**Finding the biaxial strain in the (010) plane at which ScTaPb2O6 (Amm2) reaches a given band gap**

The task is to find the biaxial strain in the (010) plane at which ScTaPb2O6 (Amm2) has a band gap of 3.33 eV, within 0.01 eV. For this, calculations are made with r2SCAN in VASP. For the relaxation of the crystal structures, which was done before these calculations, PBEsol had been used. The choice of settings is limited, since a run can be set up only at 0, +1.2, +2.4 and +3.6 %.

To begin with, a calculation is made at +2.4 %. It gives 3.36 eV. Here the result lies too high. To find out which way to go, a second run is needed, and it is made at +1.2 %. A value of 3.33 eV is obtained. The result is close enough to the target, 3.33 eV, and no further runs are needed. In total, two runs were made.